# Finding the biaxial strain in the (001) plane that gives Ba2SrTi3O9 (Cmmm) a chosen volume per atom

This example asks at which biaxial strain in the (001) plane the volume per atom of Ba2SrTi3O9 (Cmmm) equals 12.9 Å³, to within 0.1 Å³. We answer it by calculations in VASP with r2SCAN. Calculations are available only at the following settings: -2, -1, 0, +1 and +2 %.

A first run at 0 % yields 12.5 Å³.

The value so far is too low. Since stretching a crystal usually gives it more volume, the next setting should lie on the side this indicates, so we try +2 %. It gives 12.9 Å³.

With this, the target of 12.9 Å³ is met within the tolerance, and the search is complete.